## Determination of the pressure at which ZrTa7C8 (P2/m) attains a given lattice parameter b

The question to be answered is at which pressure the lattice parameter b of ZrTa7C8 (P2/m) reaches 3.1398 Å, within 0.0010 Å. It is answered by calculations with PET-OMAD-S in UPET. Only a limited set of settings is available for the calculations, namely 0, 2.5, 5 and 7.5 GPa.

At 0 GPa, the calculation yields 3.1570 Å.

The next setting is fixed by the observation that pressure usually shortens the lattice parameters. As the present value is too high, the run is made at 2.5 GPa. It gives 3.1483 Å.

The linear estimate from the last two runs is about 4.9 GPa. Since 5 GPa is the nearest available setting, it is chosen, and it gives 3.1399 Å.

Since this lies within the tolerance, no further run is needed.